At what biaxial strain in the (0001) plane does the maximum zone-centre phonon frequency without LO shift of WMoSe2S2 (P-6m2) reach 470 cm⁻¹, within 2 cm⁻¹? Calculations with PBE+D3(BJ) in GPAW were used to find out. Bear in mind that we can only look at -3, -1.5, 0, +1.5 and +3 %, since those are the settings for which runs can be done here.

The search begins at 0 %, which gives 456 cm⁻¹. This falls short of the target, but a single run cannot tell which way to go. A second run at -1.5 % gives 464 cm⁻¹. From the last two runs, a linear estimate places the target at about -2.6 %. At -3 %, the closest available setting, the result is 470 cm⁻¹. That is close enough to the target of 470 cm⁻¹, and the search ends.